The question is what volume per atom brings the pressure of Rh (fcc) to 10.1 GPa, give or take 2.0 GPa. It is settled by BLYP calculations in the unnamed code. The choice is restricted to 13.671, 13.673, 14.255, 15.443 and 16.632 Å³.

A first run is made at 13.673 Å³. It gives 20.6 GPa. So far the result is too high. It is known that a smaller volume means a higher pressure. The search therefore moves to 15.443 Å³, which gives -7.5 GPa. On a linear estimate the target lies at about 14.334 Å³. The nearest setting that can be used is 14.255 Å³. It gives 9.6 GPa. That is within the tolerance, so the search ends here.